This part of the work searches over share of In replaced by Ga for AlIn4As5 (Cm) until its lattice parameter b matches 4.311 Å to within 0.010 Å, using PET-OMat-S calculations in UPET. For now, the set of settings we can run is limited to 0, 37.5, 62.5, 87.5 and 100 %.

We started at 100 % and got 4.068 Å.

A value that is too low from the very end of the range narrows things down to one side. Our next run therefore used 62.5 %, and it returned 4.152 Å.

The value moved toward the target but fell short, so the next run is further along, at 37.5 %, giving 4.213 Å.

That step went the right way but not far enough, so we moved on to 0 %. It gives 4.311 Å.

We are now within the tolerance of the target, so no further runs are needed. In total the search took four runs.